Which of 12 crystals of space group P-4m2 gives a maximum zone-centre phonon frequency without LO shift of 518 cm⁻¹? We accept results within 10 cm⁻¹. Calculations use SevenNet-0 in SevenNet, one candidate at a time. Earlier calculations cover the volume per atom of each candidate. The values are collected in this table.

<table>
<tr><th>candidate</th><th>volume per atom (Å³)</th></tr>
<tr><td>MgZnS2</td><td>21.7</td></tr>
<tr><td>Th2SbPTe2</td><td>28.0</td></tr>
<tr><td>In6AsP5</td><td>26.9</td></tr>
<tr><td>Zr2HfNbO8</td><td>11.4</td></tr>
<tr><td>ScZnGaC2</td><td>13.6</td></tr>
<tr><td>MgZnSe2</td><td>25.3</td></tr>
<tr><td>MgZnTe2</td><td>31.9</td></tr>
<tr><td>MgZnO2</td><td>12.4</td></tr>
<tr><td>LuTaS4</td><td>20.0</td></tr>
<tr><td>CsVCuN2</td><td>17.0</td></tr>
<tr><td>CaScGaC2</td><td>16.3</td></tr>
<tr><td>TiSiC2</td><td>11.7</td></tr>
</table>

Earlier results for crystals of space group P-4m2 show a trend. Those with a larger volume per atom mostly have a lower maximum zone-centre phonon frequency without LO shift. We use this to guide the choice.

1. The first candidate is MgZnTe2. Its maximum zone-centre phonon frequency without LO shift comes out as 262 cm⁻¹.
2. The value falls short. LuTaS4 has a smaller volume per atom, namely 20.0 Å³. We calculate it and get 374 cm⁻¹.
3. Too low. We move to a smaller volume per atom and try ScZnGaC2 (13.6 Å³). The result is 563 cm⁻¹.
4. A straight line through the last two points hits the target near a volume per atom of 15.1 Å³. The best remaining match is CaScGaC2, at 16.3 Å³. Its result is 521 cm⁻¹.

This crystal meets the target of 518 cm⁻¹ within the tolerance. We stop here, after four runs.